At what share of Se replaced by S does the lattice parameter c of Ag4TeSe5 (I4/m) reach 5.401 Å, within 0.010 Å? We answer this with PET-OMat-S calculations in UPET. Runs are limited to 0, 40, 60, 80 and 100 %, and no intermediate settings are available.

The first run, at 60 %, gives 5.453 Å. As the result is too high and the direction of change is not yet known, a second calculation follows at 100 %. It yields 5.351 Å. Drawing a straight line through the two most recent points gives about 80 % for the target. The closest setting we can use is 80 %, and it yields 5.397 Å. This lies within the tolerance, and the search is complete after three runs in total.